### Selection among crystals of three elements by effective electron mass

This section searches 11 crystals of three elements for an effective electron mass of 0.372 mₑ within 0.008 mₑ, calculating one candidate after another with WC in ABINIT 10.8.3. The geometries were taken from a prior relaxation with r2SCAN. Earlier calculations give the following values of minimum direct gap for the candidates.

| candidate | structure | minimum direct gap (eV) |
|---|---|---|
| Ga2BP3 | Imm2 | 1.11 |
| MgZn3O4 | P3m1 | 1.11 |
| K3AuO | Pm-3m | 0.58 |
| CsLi3S2 | P-3m1 | 2.82 |
| HfSiO4 | P-42_1m | 3.07 |
| CsAu3S2 | P-3m1 | 2.18 |
| HfSnO3 | cubic perovskite | 1.72 |
| Si3SnO8 | C2/m | 3.39 |
| KPbCl3 | cubic perovskite | 1.95 |
| CsCu3S2 | P-3m1 | 1.67 |
| ScInN2 | Pmn2_1 | 1.57 |

The choice is guided by earlier results for crystals of three elements, in which a larger minimum direct gap was mostly accompanied by a larger effective electron mass.

1. Calculation begins with CsLi3S2, which gives 0.429 mₑ.
2. Too high. Next: CsAu3S2, with a smaller minimum direct gap (2.18 eV). Result: 0.364 mₑ.

With this result the crystal matches the target of 0.372 mₑ within the tolerance, and the search stops.